Among 11 crystals that contain magnesium, we look for one with an effective electron mass of 0.19 mₑ, within 0.01 mₑ. The effective electron mass is calculated with r2SCAN using VASP 6.6.1, for one candidate after another. Earlier calculations already give the band gap of each candidate, as listed in the table below.

| candidate | structure | band gap (eV) |
|---|---|---|
| Lu2MgO4 | I4/mmm | 3.896 |
| La2MgTiO6 | R-3 | 3.712 |
| Mg2Sb2O7 | C2/m | 2.914 |
| MgGeSeC | Pmm2 | 0.471 |
| Mg3Zn3Cd2Te8 | Cmm2 | 1.971 |
| MgMnO2 | C2/m | 2.176 |
| Mg3CdO4 | P-4m2 | 2.245 |
| MgCd3S4 | Amm2 | 1.984 |
| MgZn3Se3S | Pm | 2.178 |
| MgHgTe2 | P3m1 | 0.608 |
| Mg3ZnCd2O6 | Pm | 1.371 |

Earlier results for crystals that contain magnesium show that those with a larger band gap mostly have a larger effective electron mass, and this guides the choice of candidates.

The first candidate is MgMnO2, with an effective electron mass of 0.38 mₑ.

Too high. Mg3Zn3Cd2Te8, with a smaller band gap of 1.971 eV, comes next. It yields 0.15 mₑ.

Below the target: a larger band gap is needed, and MgCd3S4, at 1.984 eV, gives 0.19 mₑ.

This crystal therefore meets the target, and the search stops after three runs.